Calculations with PBE in VASP determine the pressure that brings the lattice parameter c of Al2Mo (I4_1/amd) to 23.9576 Å within 0.0100 Å. Runs are possible only at 0, 2, 4 and 6 GPa.

Starting at 0 GPa, the result is 24.0615 Å.

Current value: too high. Because pressure usually shortens the lattice parameters, the search moves to 4 GPa and obtains 23.8675 Å.

The last two runs, joined by a straight line, put the target near 2.1 GPa. At 2 GPa, the closest setting available: 23.9608 Å.

The search is complete after three runs, as this result lies within tolerance.